Suppose we need the strain normal to the plane of ZnSnTeC (I2_12_12_1) to be 1.0 %, within 0.2 %. We find the biaxial strain in the (001) plane that achieves this by calculating with PBE in VASP at one setting after another. Keep in mind that the search is limited to the settings -2, -1, +1 and +2 %, because runs can only be carried out at these.

We begin at -2 % and obtain 1.8 %.

The result so far is too high. Since a crystal that is stretched in a plane usually gets thinner across it, the next setting should lie on the side that corrects this, so we ran -1 %, which gave 0.9 %.

That is what we were looking for. The run at -1 % gives 0.9 %, and the search is finished after two runs.